The question here is at which pressure the lattice parameter c of FeSe2 (Pnnm) reaches 3.5563 Å, to within 0.0020 Å. We answer it with PET-OMat-S calculations in UPET. Only the settings 0, 2, 4 and 6 GPa are available for runs.

We start at 0 GPa, which gives 3.5898 Å. So far the result is too high, and we know that pressure usually shortens the lattice parameters. That points to 4 GPa as the next setting. It gives 3.5562 Å. That is close enough to the target of 3.5563 Å, and the search stops after two runs.